Among 12 crystals that contain caesium, the aim is to find one with a band gap of 1.4 eV, within 0.3 eV. The band gap is calculated with HSE06@PBE in GPAW, one candidate at a time. The atomic positions and cell shapes had been optimised with PBEsol in advance.

The table below lists the candidates together with their mean atomic mass, which is already known.

| candidate | structure | mean atomic mass (u) |
|---|---|---|
| CsSrF3 | cubic perovskite | 56 |
| CsLiBr2 | P4/mmm | 75 |
| Cs4HfPbCl12 | R-3m | 75 |
| Cs2IF | P4/mbm | 103 |
| CsAlO2 | Fd-3m | 48 |
| CsSr2AsCl2 | P-6m2 | 76 |
| Cs2HfCl6 | Fm-3m | 73 |
| Cs2RbI3 | I4/mmm | 122 |
| Cs2SnPbI6 | P4/m | 135 |
| CsNaTa2O6 | Amm2 | 61 |
| CsReN2F2 | C2/c | 64 |
| CsNaBeF4 | P6_3 | 34 |

Earlier results for crystals that contain caesium show that the mean atomic mass and the band gap mostly move in opposite directions. This trend guides the choice of candidates. Cs2RbI3 is calculated first. The result is 4.9 eV. The value exceeds the target, so the search moves to a higher mean atomic mass. The next candidate, Cs2SnPbI6, has 135 u. It yields 1.3 eV. It meets the target of 1.4 eV within the tolerance. The search ends after two runs.